The target is a density of 5.036 g/cm³ for YSc6InN8 (C2/m), within 0.020 g/cm³, and the variable to adjust is the biaxial strain in the (001) plane. Each run was a calculation with PBEsol in VASP 6.6.1. It should be said that runs could only be carried out at -1.5, 0, +1.5 and +3 %, and no intermediate settings were considered.

Starting at -1.5 % gives a value of 5.266 g/cm³.

It is known that stretching a crystal usually lowers its density. As the result up to this point was too high, this pointed towards +1.5 %, which gave 5.045 g/cm³.

The result is within the tolerance of the target, so the search finished after two runs.